**Screening of crystals of two elements by c-axis lattice thermal conductivity at 300 K**

Search over 15 crystals of two elements. Target c-axis lattice thermal conductivity at 300 K: 134 W/(m K) within 30 W/(m K). Each candidate is a separate PBEsol calculation in Quantum ESPRESSO. Earlier calculations give the transverse speed of sound for every candidate. These values are listed here.

| candidate | transverse speed of sound (km/s) |
|---|---|
| BN (wurtzite) | 10.5 |
| MgF2 (rutile) | 4.0 |
| GaAs (wurtzite) | 2.8 |
| MgSe (wurtzite) | 2.1 |
| GeO2 (P3_121) | 2.4 |
| GeC (R-3m) | 4.8 |
| La2S3 (P-3m1) | 2.1 |
| ZnF2 (rutile) | 2.7 |
| SiO2 (I-42d) | 3.6 |
| PtS (P4_2/mmc) | 1.8 |
| MgTe (wurtzite) | 1.7 |
| MgO (wurtzite) | 3.8 |
| AlAs (wurtzite) | 3.2 |
| BAs (wurtzite) | 5.0 |
| SiC (P6_3mc) | 7.6 |

Guide for this search: among crystals of two elements, those with a higher transverse speed of sound mostly have a higher c-axis lattice thermal conductivity at 300 K. This comes from earlier results.

AlAs is calculated first. It gives 62 W/(m K). The result is below the target. MgF2 has a higher transverse speed of sound (4.0 km/s) and is tried next. It gives 26 W/(m K). The rule of thumb fails for MgF2. Other factors besides the transverse speed of sound matter. The search continues. Since the result falls short of the target, we turn to a higher transverse speed of sound and take GeC, with 4.8 km/s, which gives 114 W/(m K). This is the crystal that was looked for. The search ends here.